In this part I wanted to find out at which biaxial strain in the (001) plane the mean nearest-neighbour distance of LaY3Pt4Bi4 (Cm) reaches 2.868 Å, within 0.001 Å. To answer this I ran calculations with PET-OMAD-S in UPET 0.3.1. My calculations are limited to the settings -1.2, 0, +1.2 and +2.4 %.

The first calculation was at −1.2 %, and the result was 2.848 Å. Because stretching a crystal usually moves its atoms apart, and my value was too low, I tried +1.2 % next and obtained 2.868 Å. Since this lies within the tolerance, I took it as the final result and stopped.